For Co2SiGe (P2_1), I want the biaxial strain in the (001) plane that puts the mean nearest-neighbour distance at 2.3437 Å, within 0.0002 Å. The runs use SevenNet-0 in SevenNet. I could only run the calculations at -1, -0.5, 0, +0.5 and +1 %.

The first run, at 0 %, gives 2.3407 Å. So far the result is too low, and stretching a crystal usually moves its atoms apart. I therefore tried +0.5 % next and got 2.3437 Å. With this, the search is done. The result is within the tolerance, and it took two runs.